To find where the static permittivity of ScInN2 (R-3m) comes to 35.8, within 0.5, we vary the pressure and calculate each setting with PBEsol in VASP. We can compute the crystal only at 0, 4, 8 and 12 GPa.

Starting at 0 GPa, we get 42.6. The search starts at an extreme setting, and the value there is too high. That leaves only one direction to go. Setting 8 GPa comes next and yields 35.5. That meets the target of 35.8 within the tolerance, so no further runs are needed. Between the runs, an interpolation puts the exact target of 35.8 at about 7.66 GPa.